# Tuning the minimum direct gap of In2SiGeO7 (Cm) by varying the biaxial strain in the (100) plane

Using VASP with PBEsol+D3(BJ), we search for the biaxial strain in the (100) plane at which the minimum direct gap of In2SiGeO7 (Cm) equals 2.06 eV within 0.01 eV. The crystal structures had been relaxed with PBE before these calculations were carried out. The runs are restricted to -1.5, -0.75, 0, +0.75 and +1.5 %, and no other settings can be used.

Starting at 0 %, we obtain 2.17 eV. This lies above the target, and one point alone does not tell us which way to move. At −0.75 % we obtain 2.22 eV. A straight line through the last two runs reaches the target at about +1.65 %. The nearest available setting is +1.5 %, which gives 2.06 eV. As this falls within the tolerance, we stop the search, having made three runs in total.